The aim is to establish, by PBEsol calculations in VASP, the pressure at which the bulk modulus of TiH2 (I4/mmm) equals 194.35 GPa to within 2.00 GPa. The settings that can be calculated are 0, 3, 6, 9 and 12 GPa. Values in between cannot be run.

The initial run was made at 0 GPa and gave 150.57 GPa. Because the first setting was at the edge of the range and its value was too low, the remaining settings all lie in one direction. 6 GPa follows and returns 173.54 GPa. A straight line through the last two runs reaches the target at about 11.4 GPa. The nearest available setting is 12 GPa, which gives 195.60 GPa. The result is within tolerance of the target of 194.35 GPa, and the search closes here.

The table below lists each run in turn, from first to last.

```
pressure (GPa)  bulk modulus (GPa)
0                           150.57
6                           173.54
12                          195.60
```